At what biaxial strain in the (0001) plane does the band gap of Ga4TeSeS2 (P3m1) reach 1.605 eV, within 0.020 eV? We answer this with PBE0 calculations in PySCF 2.15.1. The crystal structures were relaxed beforehand with a different method, PBE+D3(BJ). Keep the available settings in mind. They are -3, -2, -1 and 0 %, and nothing in between.

The first run, at 0 %, gives 1.762 eV. The first run sat at one end of the settings, and the value was too high. There is nowhere to go but the other way. So the next run uses -1 %, which gives 1.746 eV. The last step helped but did not reach the target. We go further, to -2 %. It gives 1.599 eV. Good, that is within the tolerance. No more runs are needed. If we interpolate between the runs, the value hits exactly 1.605 eV at about -1.96 %.